For Ti2CN (P4/mmm), the pressure giving a volume per atom of 9.865 Å³ within 0.010 Å³ is located by calculations with LAK in VASP. Calculations are available only at the following settings: 0, 2, 4, 6 and 8 GPa.

At 0 GPa, the first run yields 10.059 Å³. It is known that pressure lowers the volume per atom. As the value was too high, the search moved to 4 GPa, and the result was 9.927 Å³. Linear estimation from the last two runs places the target near 5.9 GPa. The closest available setting, 6 GPa, gives 9.864 Å³. This lies within the tolerance of the target value, and the search ends here.